Goal: find, among 14 crystals that contain copper, one with a formation energy of 0.41 eV/atom (±0.06 eV/atom). Each candidate is calculated in turn with PBE in GPAW.

The table gives the mean atomic mass, known beforehand for all candidates.

| candidate | structure | mean atomic mass (u) |
|---|---|---|
| Cu3Ru | Fm-3m | 72.9 |
| FeCu3 | Fm-3m | 61.6 |
| ZrTlCuS3 | Cmcm | 75.9 |
| CuSe | rock salt | 71.3 |
| Cu3N | P6_322 | 51.2 |
| NaLi2Cu3Cl6 | P31m | 36.7 |
| CuAgSnBi | Pmm2 | 124.8 |
| GaCuS2 | R3m | 49.3 |
| ScCuSi | P-62m | 45.5 |
| Cu5Pt3 | P2/m | 112.9 |
| Na2LiCu3Cl6 | P31m | 38.0 |
| InCoCu | P3m1 | 79.1 |
| Cu3Br4F2 | I4/mmm | 60.9 |
| CdCu3S4 | P3m1 | 53.9 |

The choice uses a trend from earlier results for crystals that contain copper: where the mean atomic mass is higher, the formation energy is mostly higher too. First candidate CuSe, result −0.06 eV/atom. Too low. A higher mean atomic mass should help, so the next candidate is InCoCu, with a mean atomic mass of 79.1 u. It gives 0.40 eV/atom. It matches 0.41 eV/atom, which ends the search after two runs.